The question here is at which share of Sb replaced by Bi the density of B4SbAsP2 (Pmm2) reaches 5.376 g/cm³, within 0.060 g/cm³, and we answer it with r2SCAN calculations in VASP. The settings open to us are 0, 33.3, 66.7 and 100 %, and no runs are possible in between.

Starting from 33.3 %, the result is 4.996 g/cm³. Because the result is too low and the trend is not yet known, a second calculation follows at 0 %, with 4.603 g/cm³. The linear estimate from the last two runs is about 65 %. The closest setting we can use is 66.7 %, which yields 5.381 g/cm³. That is close enough to the target of 5.376 g/cm³, and no further runs are needed.

Taken together, the calculations above make up the following sequence of runs.

```
share replaced (%)  density (g/cm³)
33.3                          4.996
0                             4.603
66.7                          5.381
```